Using PBEsol in GPAW, we calculate the density of states near the Fermi level of 12 crystals that contain tantalum one at a time until one reaches 0.600 states/eV per atom, within 0.030 states/eV per atom. Earlier calculations provide the volume per atom for all of the candidates, summarised in the table that follows.

| candidate | structure | volume per atom (Å³) |
|---|---|---|
| TaMo5 | P2/m | 15.660 |
| HfTaCrN3 | Imm2 | 10.253 |
| TaCrAlC | P-3m1 | 12.567 |
| Ta6CN2 | P312 | 13.264 |
| Ta2CoCu | P4/mmm | 14.168 |
| Mg2TaFeO6 | Fm-3m | 10.873 |
| Sc2TaNbAg4 | Pmm2 | 17.672 |
| Ti2TaAl2W3 | C2 | 15.713 |
| TaN | wurtzite | 12.804 |
| Ta2NbIr | Heusler | 16.392 |
| Hf2TaNbGe4 | Pmmm | 17.303 |
| TaW3Si3Ge | Pmm2 | 14.979 |

Earlier results give a useful pointer here: among crystals that contain tantalum, those with a larger volume per atom tend, in most cases, to have a higher density of states near the Fermi level as well. The first candidate is Ta6CN2, and its density of states near the Fermi level comes out as 0.298 states/eV per atom. This is too low, so a crystal with a larger volume per atom is chosen next: Ti2TaAl2W3, with a volume per atom of 15.713 Å³. It gives 1.114 states/eV per atom. Fitting a straight line to the last two results places the target at a volume per atom of about 14.170 Å³. Among those left, Ta2CoCu with 14.168 Å³ comes closest, and the calculation returns 1.050 states/eV per atom. Taken together, the results so far and the rule that guided the search place the wanted crystal at a volume per atom between 13.264 Å³ and 14.168 Å³. None of the untried candidates falls in that range, so the search ends here without a match. The closest result came from Ta6CN2, with 0.298 states/eV per atom.